Searching crystals of space group R3m that contain selenium for a target static permittivity

Among 9 crystals of space group R3m that contain selenium, I wanted one with a static permittivity of 102.3, to within 0.1. The static permittivity was calculated with PBEsol in VASP for one candidate at a time.

The band gap of each candidate is already known from earlier calculations, and I list it in the table below.

| candidate | band gap (eV) |
|---|---|
| Zn2SeS | 1.432 |
| NbCu3Se3S | 1.352 |
| VCu3Se3S | 0.812 |
| NbAg3Te3Se | 0.946 |
| NaPTeSe | 0.646 |
| TaCu3SeS3 | 1.773 |
| TaCu3Se3S | 1.574 |
| MgZnSe2 | 1.567 |
| ZnBe3SeS3 | 1.362 |

The choice follows a trend seen earlier among crystals of space group R3m that contain selenium, where a larger band gap mostly goes with a lower static permittivity.

I started with VCu3Se3S, which gives 8.9. Below the target, so I went to a smaller band gap. NaPTeSe (0.646 eV) gives 102.3. This crystal is the match, and the search is finished after two runs.